One candidate at a time, the mean nearest-neighbour distance of 10 crystals of space group I4mm that contain sulfur is calculated with r2SCAN in VASP 6.6.1 until one lies within 0.0200 Å of 2.3301 Å.

The table below lists the mean atomic mass, already known, for each candidate.

```
candidate     mean atomic mass (u)
Sn4PbTe3S2                   112.9
TaSbS5                        66.1
Zn4PbSe2S3                    72.3
Na4Ag4Te2SeS                  74.1
TaNbS5                        62.0
Hg4PbSe2S3                   126.4
SnPb2Se2S                    120.5
Ba4TiSn3S12                   66.9
Ba2Ca2BiAsS                   95.8
Ca2Pb2BiSbS                  122.5
```

Among crystals of space group I4mm that contain sulfur, a higher mean atomic mass has mostly gone with a larger mean nearest-neighbour distance in earlier results. The choice of candidates follows this trend. For TaSbS5, the first candidate, the mean nearest-neighbour distance comes out as 2.3588 Å. Too high. Next comes TaNbS5, whose mean atomic mass is lower, at 62.0 u, and its result is 2.3213 Å. Here the search stops, since this crystal meets the target within the tolerance.